Question: at what biaxial strain in the (100) plane is the mean nearest-neighbour distance of CdSiAs2 (I-42d) equal to 2.4297 Å, within 0.0010 Å? Method: PET-MAD-S 1.6 calculations with UPET 0.3.1. Only the settings -1, 0, +1 and +2 % are available for runs.

Start with 0 %: the result is 2.4382 Å. The value is too high. Since stretching a crystal usually moves its atoms apart, the next setting to try is −1 %, which gives 2.4294 Å. This meets the target within the tolerance, and the search ends. Between the runs, exactly 2.4297 Å would lie at about −0.97 %, by interpolation.